Out of 14 crystals of space group P4/mmm that contain ruthenium, which one has a bulk modulus of 221 GPa within 4 GPa? Candidates are calculated one at a time with SevenNet-0 in SevenNet 0.13.0 to answer this.

For each candidate, the formation energy is known from previous calculations and is shown below.

```
candidate    formation energy (eV/atom)
Al4Ni3Ru                        -0.7109
Ti2Ta2NbRu5                     -0.5113
SrRu2PbO6                       -1.3542
Sr2RuPbO6                       -1.6878
KLaRu2O6                        -1.7235
TiNbAl2Ru4                      -0.7131
Ni2Ru3                           0.1313
Ba2TiRuO6                       -2.4561
TaAlRu2                         -0.6378
Ta2Ru9W                         -0.1666
Al2CoCuRu2                      -0.2859
Sr2NbRuO6                       -2.3559
BaSrTiRuO6                      -2.4703
Al2NiRu                         -0.7339
```

Earlier results for crystals of space group P4/mmm that contain ruthenium show that those with a higher formation energy mostly have a higher bulk modulus, which helps guide the choice of the next candidate. First up is TaAlRu2, with a result of 250 GPa. The result is too high, so a crystal whose formation energy is lower comes next. That is SrRu2PbO6 (-1.3542 eV/atom), which gives 156 GPa. From a straight line through the last two points, the target should lie at a formation energy of around -0.8588 eV/atom. Al2NiRu, at -0.7339 eV/atom, is the closest of those left and gives 220 GPa. Since this meets the target value 221 GPa, the search is finished.